Calculations with PBE in VASP 6.6.1 determine the biaxial strain in the (010) plane that brings the mean nearest-neighbour distance of HfTiO4 (P2_1/m) to 1.907 Å within 0.001 Å. The available settings are limited to -2.4, -1.2, 0, +1.2 and +2.4 %.

Run 1 at 0 %: 1.911 Å. The result is too high, and stretching a crystal usually moves its atoms apart. The search therefore continues with −1.2 %, giving 1.905 Å. Neither −1.2 % nor 0 %, the two settings whose results enclose 1.907 Å, is within tolerance. −1.2 % is closer, giving 1.905 Å. A straight line between them places the target at approximately −0.8 %.